Question: what biaxial strain in the (110) plane gives ZrTi2CN2 (I4/mmm) a volume per atom of 10.22 Å³, within 0.04 Å³? Runs at several settings with SevenNet-0 in SevenNet answer it. The available settings are -4.5, -3, -1.5 and 0 %. Runs at other values are not possible.

The first run, at 0 %, gives 10.94 Å³. So far the result is too high. From physics we know that stretching a crystal usually gives it more volume. Following that, the next run is at -1.5 %, which gives 10.70 Å³.

A straight line through the last two runs reaches the target at about -4.5 %. The nearest available setting is -4.5 %, which gives 10.20 Å³. With this, the target 10.22 Å³ is met within the tolerance. The search is complete.